The question is which of 8 crystals of space group Cm has a density within 0.100 g/cm³ of 3.894 g/cm³. Calculations with r2SCAN+D3(BJ) in the unnamed plane-wave code are made for one candidate after another. The table below gives the known mean atomic mass for every candidate.

```
candidate     mean atomic mass (u)
Sc2Bi2Te3Se3                112.76
ZrHf2Se5S                    97.24
Ga4Se3S                      68.48
AlGaIn4P6                    61.82
Si2TeS3                      46.66
Ti3TeS5                      47.94
AlGa3GeSb2Te                 84.99
AlGa2In3N6                   49.58
```

Earlier results for crystals of space group Cm point to a relation between mean atomic mass and density. A higher mean atomic mass mostly comes with a higher density. The search is guided by this relation.

The first calculation is for ZrHf2Se5S. It yields a density of 6.486 g/cm³.

The result is above the target. The next candidate, Ti3TeS5, has a lower mean atomic mass of 47.94 u and gives 3.851 g/cm³.

This crystal is therefore the one that was sought.